A target elastic constant C33 among crystals that contain barium

Calculations with PBE in CP2K are run on 12 crystals that contain barium in turn. The aim is an elastic constant C33 of 64.61 GPa. The tolerance is 10.00 GPa. The following table lists the formation energy of each candidate. These values come from earlier calculations.

| candidate | structure | formation energy (eV/atom) |
|---|---|---|
| BaSrZr2O6 | I-42m | -3.29 |
| Ba3Sc2S6 | I4/mmm | -2.10 |
| BaPbO2 | P4/mmm | -1.74 |
| Ba2TiPbO6 | P4mm | -2.37 |
| BaCa2AsP | P4mm | -1.07 |
| BaCaO2 | P-6m2 | -2.54 |
| BaSrSO | R3m | -2.28 |
| BaCd2AsP | P4mm | -0.54 |
| Ba2HfTe4 | I4/mmm | -1.31 |
| Ba2HfNbO6 | P4/mmm | -3.11 |
| BaTiO3 | R3m | -3.09 |
| Ba3BiAs | P6_3/mmc | -0.88 |

For crystals that contain barium, earlier results show a trend. Where the formation energy is higher, the elastic constant C33 is mostly lower. The choice of candidates follows this trend.

Ba2TiPbO6 is calculated first. It gives 130.14 GPa. The value is too high. Ba3Sc2S6 is calculated next, because its formation energy of -2.10 eV/atom is higher. The result is 81.96 GPa. A linear estimate from the last two results points to a formation energy of about -2.00 eV/atom. The closest remaining candidate is BaPbO2, with -1.74 eV/atom. Its result is 143.22 GPa. BaPbO2 breaks the expected tendency. Its result is further from the target than before. The formation energy is therefore not the only factor. Since the value is too high, the next crystal needs a higher formation energy. Ba3BiAs has a formation energy of -0.88 eV/atom. Its calculated value is 30.79 GPa. Fitting a straight line to the last two results gives a formation energy of about -1.14 eV/atom. Of the candidates left, BaCa2AsP is closest, with -1.07 eV/atom. It yields 39.37 GPa. From the two latest results, a linear estimate puts the target at a formation energy of -1.63 eV/atom. The next candidate is Ba2HfTe4, whose formation energy is -1.31 eV/atom. The calculation gives 67.76 GPa. This crystal is the one that was looked for. The search ends here.